The goal here is to find the pressure at which NbInS4 (Cmmm) has a mean nearest-neighbour distance of 2.4343 Å, within 0.0030 Å. We answer this with PBEsol, using CP2K. Keep in mind that the settings are fixed in advance. Only 0, 2, 4, 6 and 8 GPa can be used.

The first run, at 0 GPa, gives 2.4482 Å.

At this point the value is too high. It is known that pressure usually brings the atoms closer together, so the search moves to 2 GPa. The result there is 2.4337 Å.

With this result close enough to 2.4343 Å, the search ends after two runs.